## A crystal with a chosen maximum zone-centre phonon frequency without LO shift among crystals that contain cadmium

Which of 11 crystals that contain cadmium has a maximum zone-centre phonon frequency without LO shift of 151.5 cm⁻¹, within 10.0 cm⁻¹? The maximum zone-centre phonon frequency without LO shift was calculated with r2SCAN in the unnamed code, one candidate at a time. Previous calculations already provide the volume per atom for all candidates. They are collected in the table.

\begin{tabular}{lrr}
\hline
candidate & structure & volume per atom (Å³) \\
\hline
Zn2CdHgTe4 & R3m & 31.908 \\
ZrCdO3 & R3c & 12.989 \\
ZnCdTeSe & R3m & 28.735 \\
Cd4Ni & I4/mmm & 21.936 \\
SrCdSi & P-6m2 & 27.074 \\
BeCdTeSe & P3m1 & 25.668 \\
HgCdSe2 & Cm & 29.199 \\
Mg2Zn2CdS5 & I-4m2 & 21.896 \\
CdTe & R3m & 35.270 \\
Mg2ZnCdTe4 & P3m1 & 32.866 \\
CdCu2GeTe4 & I-42m & 28.658 \\
\hline
\end{tabular}

Earlier results for crystals that contain cadmium show that those with a larger volume per atom mostly have a lower maximum zone-centre phonon frequency without LO shift. This guides the choice of the next candidate.

1. Starting with ZnCdTeSe, the calculated maximum zone-centre phonon frequency without LO shift is 204.0 cm⁻¹.
2. Above the target, so the search turns to a larger volume per atom. For Zn2CdHgTe4, with a volume per atom of 31.908 Å³, the result is 183.3 cm⁻¹.
3. The result lies above the target. We therefore moved to a larger volume per atom and tried Mg2ZnCdTe4 (32.866 Å³), which gives 280.4 cm⁻¹.
4. Contrary to the rule of thumb, Mg2ZnCdTe4 took the value further from the target. The volume per atom is evidently not the only factor, so the search carries on. Since the value is too high, the next candidate should have a larger volume per atom. That is CdTe, at 35.270 Å³, and it yields 155.3 cm⁻¹.

This crystal is the one we were looking for, so the search stops here.